Finding which of the 13 crystals of space group P-1 has a density of 7.415 g/cm³, within 0.100 g/cm³, meant calculating the candidates one after the other, which I did with rev-vdW-DF2 in VASP 6.6.1.

The mean atomic mass was known beforehand for all candidates, and I have listed it in the table below.

```
candidate    mean atomic mass (u)
NbS2Br2                      63.4
W2NCl8                       60.5
Bi6Te3Se4S2                 134.4
PdPtSe2S2                    87.3
As3H5O10                     21.7
ReTe2Cl12                    57.8
Sn3Se2S4                     71.4
Sb2Te2Se                    115.5
P3H5O10                      14.3
CrBr2                        70.6
Sb6Te3Se4S2                  99.6
BiSbS4                       76.5
PbSnS2                       97.5
```

For crystals of space group P-1, earlier results show the mean atomic mass and density mostly rise together: where the mean atomic mass is higher, the density is mostly higher as well. That guided the choice.

1. The search began with PbSnS2, at 6.356 g/cm³.
2. Being too low, the result pointed to a crystal with a higher mean atomic mass. That was Sb2Te2Se, at 115.5 u, with a result of 6.225 g/cm³.
3. The rule of thumb failed for Sb2Te2Se, whose result lay further from the target, so the mean atomic mass alone does not settle it. The search continued from that point. Since the result was below the target, I moved to Bi6Te3Se4S2, with a higher mean atomic mass of 134.4 u, and got 7.376 g/cm³.

That makes this crystal the one being looked for, and the search stops here.